My goal was to find, among 14 crystals that contain nickel, one whose transverse speed of sound comes to 3.423 km/s within 0.050 km/s. I ran PBEsol calculations in Quantum ESPRESSO 7.5 for one candidate at a time.

These are the candidates, each with its known mean atomic mass:

```json
[
  {"candidate": "TiNiSn", "structure": "half-Heusler", "mean atomic mass (u)": 75.09},
  {"candidate": "ZnNi", "structure": "P4/mmm", "mean atomic mass (u)": 62.04},
  {"candidate": "MgNi2Sb", "structure": "Heusler", "mean atomic mass (u)": 65.86},
  {"candidate": "VNi2", "structure": "Immm", "mean atomic mass (u)": 56.11},
  {"candidate": "ZnNiCu2", "structure": "P4/mmm", "mean atomic mass (u)": 62.79},
  {"candidate": "Al2NiRu", "structure": "Heusler", "mean atomic mass (u)": 53.43},
  {"candidate": "CdNi3C", "structure": "Pm-3m", "mean atomic mass (u)": 60.10},
  {"candidate": "ZrNiGe", "structure": "half-Heusler", "mean atomic mass (u)": 74.18},
  {"candidate": "ZnNiPt2", "structure": "P4/mmm", "mean atomic mass (u)": 128.56},
  {"candidate": "LaNi2Si2", "structure": "I4/mmm", "mean atomic mass (u)": 62.49},
  {"candidate": "HfNi2Sn", "structure": "Heusler", "mean atomic mass (u)": 103.65},
  {"candidate": "CoNiSi4", "structure": "P4/mmm", "mean atomic mass (u)": 38.33},
  {"candidate": "YNiSb", "structure": "half-Heusler", "mean atomic mass (u)": 89.79},
  {"candidate": "NiSe", "structure": "rock salt", "mean atomic mass (u)": 68.83}
]
```

The choice was guided by earlier results on crystals that contain nickel: those with a higher mean atomic mass mostly have a lower transverse speed of sound. I began with TiNiSn and found a transverse speed of sound of 3.171 km/s. Too low. Next I took MgNi2Sb, whose mean atomic mass is lower (65.86 u), and got 2.431 km/s. With MgNi2Sb I ended up further from the target, which the rule of thumb didn't predict. Other factors besides mean atomic mass must matter. I kept going. As the last result was too low, the search moved to a lower mean atomic mass and took Al2NiRu (53.43 u), giving 3.601 km/s. Following a straight line through the last two results, the target lies at a mean atomic mass of about 55.32 u. The nearest crystal left is VNi2 (56.11 u), and its result was 3.416 km/s. That makes this the crystal I was after, matching 3.423 km/s closely enough.